## Finding the share of Ga replaced by Al that gives GaAs (wurtzite) the wanted band gap

I looked for the share of Ga replaced by Al that brings the band gap of GaAs (wurtzite) to 1.04 eV, within 0.07 eV, using HSE06 in VASP. The structures themselves come from an earlier relaxation with PBE, not with the method used here. For reference, the setup only allows runs at 0, 16.7, 66.7, 83.3 and 100 %.

I started at 100 % and got 2.45 eV. Since the first run used an extreme setting and its value was too high, the search can only move one way from there. The next run, with 66.7 %, gave 2.02 eV. Still not there, though the change went the right way. The next run, at 16.7 %, gives 1.26 eV. Going by a straight line through the previous two points, the target should be near 2 %. At 0 %, the nearest setting on offer, the result is 1.07 eV. That's within the tolerance, so the search is done.